# Finding a crystal with a given band gap among crystals that contain arsenic

The aim is to find a crystal among 15 crystals that contain arsenic whose band gap is 1.174 eV, accurate to 0.090 eV. Candidates are run one at a time with HSE06 in VASP 6.6.1. Structures were not relaxed in these runs but taken from a prior relaxation with r2SCAN. For every candidate, the mean atomic mass is known in advance and is listed below.

```
candidate     structure  mean atomic mass (u)
Cd4GeSn3As8          C2                  92.4
In3SbAs2           P3m1                 102.7
AgBi3As2Te2       P-4m2                 142.5
ZnInAsTe            R3m                  95.7
SiPbAs2           I-42d                  96.3
GaIn5As3P3           Cm                  80.1
Al6SbAs3P2           Cm                  47.5
Ga2InBAs4            Pm                  70.6
Al3B2Sb3As2         R3m                  61.8
Zn4AsPH2O10          P1                  29.4
Ga4Sb3As           P3m1                  89.9
InB2As2P           P3m1                  52.9
AlGaSbAs     I2_12_12_1                  73.3
CuAg2AsS4          Ama2                  60.3
AlIn3AsP3          P3m1                  67.4
```

Previous results for crystals that contain arsenic point to a trend: a higher mean atomic mass mostly comes with a smaller band gap. The search follows this trend. For Ga4Sb3As, the first candidate, the calculated band gap is 0.000 eV. Too low, then, so we look for a lower mean atomic mass and pick Al3B2Sb3As2 (61.8 u). The result is 0.000 eV. The value falls short of the target, which points to a lower mean atomic mass. The next candidate is Zn4AsPH2O10, with 29.4 u, giving 4.779 eV. From a straight line through the last two results, the mean atomic mass we want is about 53.8 u. The nearest remaining candidate is InB2As2P (52.9 u), giving 0.520 eV. The last two results, taken on a straight line, reach the target at a mean atomic mass of approximately 49.3 u. The candidate closest to this value is Al6SbAs3P2 (47.5 u), for which the result is 2.127 eV. We have stopped the search here. The closest value we found was 0.520 eV, for InB2As2P, whereas the results to date and the guiding rule put the mean atomic mass of the wanted crystal between 47.5 u and 52.9 u. None of the candidates not yet tried lies within that window.